Search for the biaxial strain in the (0001) plane that gives SiO2 (P3_121) a target band gap

At which biaxial strain in the (0001) plane does SiO2 (P3_121) have a band gap of 5.625 eV? A deviation of up to 0.010 eV is accepted. The search uses PBE calculations run in Quantum ESPRESSO. Calculations can be performed at 0, +1.5, +3 and +4.5 % and at no other setting.

A first run at 0 % gives 5.706 eV.

Step one took the extreme setting. The value came out too high. This leaves settings on a single side. +3 % is chosen next. The result is 5.522 eV.

By a straight line through the last two points, the target lies near +1.3 %. +1.5 % is the nearest setting available. It yields 5.625 eV.

This matches the target of 5.625 eV closely enough. The search ends.

The following table gives every run described so far. The rows follow the order in which the runs were made.

```
strain (%)  band gap (eV)
0                   5.706
3                   5.522
1.5                 5.625
```